At which pressure does the lattice parameter c of Na2LiSc3S6 (P2/m) reach 8.839 Å, within 0.030 Å? Calculations with PBE in GPAW 26.7.0 answer this. Values are available at 0, 5, 10 and 20 GPa. Other settings have no entries.

First run: at 20 GPa, 8.615 Å.

The last value was too low. It is known that pressure usually shortens the lattice parameters. The next run therefore uses 10 GPa, and the result is 8.847 Å.

That is within the tolerance. In total the search took two runs.

By interpolation between the runs, the value 8.839 Å lies at about 10.34 GPa.